Matching a required elastic constant C13 within crystals of three elements

This section searches 12 crystals of three elements for an elastic constant C13 of 38 GPa, with a tolerance of 2 GPa. Each candidate is calculated in turn with PBEsol+D3 using SIESTA 5.4.2.

The following table reports the volume per atom of each candidate from earlier calculations.

| candidate | volume per atom (Å³) |
|---|---|
| SrCaS2 (P4/mmm) | 24.240 |
| ZnCdSe2 (P3m1) | 25.090 |
| CuAsN2 (I-42d) | 11.127 |
| GaIn3Te4 (P3m1) | 33.035 |
| ZnCdTe2 (R3m) | 30.648 |
| In2HgS4 (I-4) | 24.215 |
| Rb3BrCl2 (P-3m1) | 36.827 |
| GaIn3Se4 (P3m1) | 27.292 |
| Zn4TeS3 (P3m1) | 20.610 |
| AlTlSe2 (I4/mcm) | 25.067 |
| Al2SeS (P6_3mc) | 22.729 |
| MgBe2As2 (P-3m1) | 15.339 |

Within crystals of three elements, earlier results link a larger volume per atom to a smaller value of elastic constant C13 in most cases. The candidates are chosen accordingly.

The calculation for ZnCdSe2, taken first, yields 48 GPa. This result is too high, so the next candidate has a larger volume per atom: ZnCdTe2, with 30.648 Å³. It gives 37 GPa. With this result the search for a crystal matching 38 GPa is complete.